Among 15 crystals that contain titanium, one with a volume per atom of 11.906 Å³ ± 0.200 Å³ is sought. Each candidate is calculated in turn, using LDA in Quantum ESPRESSO.

The mean atomic mass of each candidate is already known:

\begin{tabular}{lrr}
\hline
candidate & structure & mean atomic mass (u) \\
\hline
TiMnPb2O6 & P4/mmm & 61 \\
Sr3Ti2PbO9 & P-3m1 & 47 \\
Ti3MoN2 & Imm2 & 45 \\
ZrHfTi2Si4 & Pm & 60 \\
TiTaCu2 & Pmmm & 89 \\
TiNbN2 & P4/mmm & 42 \\
MgTi2O5 & Cmcm & 25 \\
ZrTiPb2O6 & P4mm & 65 \\
Ti3RuOs2 & P-3m1 & 104 \\
Zr6TiTe2 & P-62m & 94 \\
TiPtSi & Pnma & 90 \\
Ti3TaCo12 & R-3m & 64 \\
ZrTiPb2O6 & Pmm2 & 65 \\
HfTiGe2O6 & Fm-3m & 47 \\
MgTiO3 & R3c & 24 \\
\hline
\end{tabular}

Guide for the choice: in earlier results on crystals that contain titanium, those with a higher mean atomic mass mostly had a larger volume per atom.

The search begins with TiPtSi, which gives 14.223 Å³. A candidate with a lower mean atomic mass should bring the value down. The next one is ZrTiPb2O6 (Pmm2), whose mean atomic mass is 65 u, and it gives 13.166 Å³. The last two results, joined by a straight line, place the target near a mean atomic mass of 35 u. TiNbN2, with 42 u, is closest of those left. Result: 9.765 Å³. By a linear estimate from the last two results, the target lies at about 56 u in mean atomic mass. Next is ZrHfTi2Si4 (60 u): 15.411 Å³. Too high. Next is Ti3MoN2, with the lower mean atomic mass of 45 u, giving 11.909 Å³. This crystal satisfies the search for 11.906 Å³. Total: five runs.